**Finding the pressure at which ZrTiO4 (P2_1/m) has the density we want**

The goal is a density of 5.223 g/cm³ for ZrTiO4 (P2_1/m), within 0.020 g/cm³. We look for the pressure that gives it. The runs use PBE in VASP. There are runs at 0, 2.5, 5 and 10 GPa. Those are the only settings we can use.

At 0 GPa, the first run gives 5.026 g/cm³. The value came out too low. What we know is that pressure raises the density. So 2.5 GPa is the sensible next step. It gives 5.126 g/cm³.

A linear estimate from the last two points puts the target near 4.9 GPa. We run at 5 GPa, the closest available setting. That gives 5.211 g/cm³. That is close enough to the target. The search took three runs.